Using VASP with PBEsol, runs at several settings were made to find the share of Ta replaced by Fe at which the longitudinal speed of sound of Ta (bcc) is 4.90 km/s, within 0.10 km/s. Only the settings 0, 25, 50, 75 and 100 % were available for the runs.

The first run, at 100 %, gives 6.56 km/s.

Run one used an end setting and came out too high. That leaves settings on one side only. Next is 50 %, which gives 4.90 km/s. As this falls within the allowed deviation from 4.90 km/s, the search stopped here, having taken two runs in total.